## Finding the share of Sn replaced by Sb that gives Ti2Sn (P6_3/mmc) a wanted density of states near the Fermi level

Calculations with TASK in VASP are used to determine the share of Sn replaced by Sb at which the density of states near the Fermi level of Ti2Sn (P6_3/mmc) comes to 0.811 states/eV per atom, within a tolerance of 0.007 states/eV per atom. The structures used here were not relaxed with the same method but had been relaxed beforehand with r2SCAN. The settings available for the runs are limited to 0, 6.25, 12.5 and 25 %.

A first calculation at 0 % returns 0.664 states/eV per atom. The first run already used a setting at one end of the available range, and its value came out too low. Only settings on one side of it are therefore left to try, so the search moves on to 6.25 %, which gives 0.731 states/eV per atom. If the last two results are joined by a straight line, the target falls at about 13.7 %. The closest setting on offer is 12.5 %, which gives 0.750 states/eV per atom. Moving further in the same direction, to 25 %, follows from the last step having come up short. The result there is 0.812 states/eV per atom. Since this is within the tolerance, no further runs are needed, and the search ends after four runs.